# The density of states near the Fermi level of films that contain platinum: a screening for a target value

Which of 16 films that contain platinum has a density of states near the Fermi level of 0.63 states/eV per atom, within 0.04 states/eV per atom? Calculations with PBE in CP2K 2026.2 are run for one candidate at a time. The starting point is the mean nearest-neighbour distance of each candidate, taken from earlier calculations. The table lists them.

| candidate | crystal structure | film | mean nearest-neighbour distance (Å) |
|---|---|---|---|
| NiPtSi2(100) | Pmn2_1 | 5.2 Å | 2.32 |
| PdPtGe2(010) | Pmn2_1 | 11.6 Å | 2.53 |
| VPt2(001) | Immm | 4.2 Å | 2.74 |
| NiPtW(010) | Imm2 | 3.8 Å | 2.56 |
| PtSi(100) | Pnma | 8.4 Å | 2.41 |
| PtPb(10-10) | NiAs type | 7.6 Å | 2.81 |
| TiAl3CuPt(010) | Amm2 | 7.4 Å | 2.61 |
| PtSn4(001) | Ccce | 6.5 Å | 2.69 |
| PtMo(100) | Pmma | 11.2 Å | 2.71 |
| AlNiPtAs(100) | Pmn2_1 | 5.6 Å | 2.41 |
| PtIrSi2(010) | P2_1/m | 7.1 Å | 2.36 |
| Zr4CuAgPt2(110) | – | 9 Å, Ag at the surface | 2.81 |
| Ti2NiPt(100) | – | 9 Å, Ni at the surface | 2.56 |
| Al3Pt2(10-10) | – | 11 Å, Al at the surface | 2.49 |
| Zr2CuPt(110) | – | 9 Å, Cu at the surface | 2.75 |
| Pt3Te4S2(10-10) | – | 10 Å, S at the surface | 2.59 |

The choice among candidates rests on a trend seen earlier for films that contain platinum. There, a higher density of states near the Fermi level mostly accompanies a larger mean nearest-neighbour distance. The calculation begins with Zr2CuPt(110) and yields 0.99 states/eV per atom. Too high a value calls for a smaller mean nearest-neighbour distance. The candidate TiAl3CuPt(010), with 2.61 Å, is calculated next and gives 0.64 states/eV per atom. This crystal meets the target of 0.63 states/eV per atom within the tolerance. Two runs were needed in total.